## Tuning of the shortest interatomic distance of Be (hcp) by shear strain ε_xz

Sought is the shear strain ε_xz at which Be (hcp) has a shortest interatomic distance of 2.209 Å, within 0.002 Å. Calculations with PBE in the unnamed plane-wave code are used. Results can be obtained at 0, +0.29, +0.57, +0.86, +1.14, +1.43, +1.71 and +2 % and at no intermediate or additional settings.

The calculation at +1.71 % yields 2.180 Å.

This is too low, and the direction is not yet known, so a second run is made at +1.14 %. It gives 2.190 Å.

A straight line through the last two runs reaches the target at about +0.06 %. The nearest available setting is 0 %, which gives 2.210 Å.

This result lies within the tolerance of the target value, so no further runs were made.